Goal: find the biaxial strain in the (010) plane at which the volume per atom of LiC (Immm) reaches 12.4 Å³, within 0.1 Å³. Calculated with PET-OMat-S in UPET. We can compute at 0, +1, +2 and +3 % and at no other settings.

First calculation at 0 % gives 11.7 Å³. Value too low at this point. Stretching a crystal usually gives it more volume, so we try +1 % next. The run gives 11.9 Å³. A line through the last two points hits the target near +3.5 %. Closest option is +3 %. Got 12.4 Å³. This is within the tolerance of the target. The search ends.